Search over 15 crystals of space group P4/mmm for a net spin moment per atom of 1.31 μB, to within 0.08 μB. Calculations: r2SCAN in VASP, one crystal at a time.

The candidates and their densities of states near the Fermi level, known from earlier runs:

| candidate | DOS within 0.2 eV of the Fermi level (states/eV per atom) |
|---|---|
| Ba2TiRuO6 | 0.1 |
| Al2CoAg | 0.2 |
| HfCrN2 | 0.3 |
| Al4CoNi3 | 0.4 |
| Al3Co2Ir | 0.3 |
| MnSn2 | 0.5 |
| AlCo5Si4 | 0.1 |
| Mn2CoPd | 0.3 |
| MnNi6Pd | 0.9 |
| TaCrN2 | 0.4 |
| Fe3Co2Ni | 0.8 |
| Co2RhW | 0.5 |
| HfVN2 | 0.3 |
| Mn4Al5Ni | 0.5 |
| Co2NiIr | 0.9 |

Earlier results for crystals of space group P4/mmm show that those with a higher density of states near the Fermi level mostly have a larger net spin moment per atom. Used this to choose the next candidate.

The first crystal calculated is Al4CoNi3, giving 0.16 μB.

Result below target. Next candidate Fe3Co2Ni, whose density of states near the Fermi level of 0.8 states/eV per atom is higher. It gives 2.23 μB.

Too high, so next a crystal with a lower density of states near the Fermi level: MnSn2 (density of states near the Fermi level 0.5 states/eV per atom), which gives 1.30 μB.

Match found: this is the crystal that was looked for. Search closed.